We want the biaxial strain in the (010) plane that brings the volume per atom of W3MoS8 (Pmm2) to 15.9 Å³, with a tolerance of 0.1 Å³. To find it, we run calculations with LDA in SIESTA at several settings. Keep in mind that results can be obtained for -3.6, -2.4, -1.2 and 0 % only, so those are the settings we can check.

We start at -1.2 %. The result is 16.6 Å³. With the result too high, we use a piece of physics: stretching a crystal usually gives it more volume. That puts the next setting at -2.4 %, and the calculation gives 16.3 Å³. A straight line through the last two runs reaches the target at about -4.0 %. The nearest available setting is -3.6 %, and it gives 16.0 Å³. That is within the tolerance of the target, so no further runs are needed.